The aim is to identify the share of In replaced by Mg for which In3Sn (Cmmm) exhibits a density of 4.93 g/cm³ within 0.20 g/cm³. The calculations employ PBEsol as implemented in SIESTA. Calculations could be carried out only at 0, 33.3, 66.7 and 100 %.

The search starts at 0 % and returns 7.31 g/cm³. A result that is too high at the outermost setting leaves only one direction open. The subsequent run therefore used 33.3 %, for which the value was 6.26 g/cm³. A linear estimate based on the last two runs places the target near 75 %. The closest available setting is 66.7 %, which yields 5.07 g/cm³. This falls within the tolerance, and the search is accordingly concluded.

For reference, the complete sequence of runs is given in the following table.

```
share replaced (%)  density (g/cm³)
0                              7.31
33.3                           6.26
66.7                           5.07
```